Finding the share of Te replaced by Se that brings NaSbTe2 (R-3m) to a chosen lattice parameter b

At which share of Te replaced by Se does the lattice parameter b of NaSbTe2 (R-3m) reach 4.1156 Å, within 0.0100 Å? Calculations with MACE-MPA-0+D3(BJ) in MACE answer this. Only the settings 0, 25, 50, 75 and 100 % are available for calculation.

The first run, at 25 %, gives 4.2928 Å. We are above the target but cannot yet tell which way to move, so the next run uses 75 % and returns 4.1786 Å.

The direction is right, the distance not yet. At 100 %, the value is 4.1158 Å. That meets the target of 4.1156 Å within the tolerance, so no further runs are needed.